TeO3 (R-3c): setting the band gap by biaxial strain in the (11-20) plane

We look for the biaxial strain in the (11-20) plane that brings the band gap of TeO3 (R-3c) to 1.52 eV (tolerance 0.02 eV), calculating with PBEsol in the unnamed code. Runs are restricted to -4.5, -3, -1.5 and 0 %, and no other settings can be requested.

We start at 0 % and obtain 1.36 eV. Since the first run already sat at the end of the range and fell short of the target, only settings on one side are left. Next is −3 %: 1.62 eV. From a linear estimate the target lies at about −1.8 %. Running at the nearest setting, −1.5 %, yields 1.51 eV. The result lies within the tolerance, and the search ends after three runs.

For reference, the runs described above are listed here in order of execution.

```
strain (%)  band gap (eV)
0                    1.36
−3                   1.62
−1.5                 1.51
```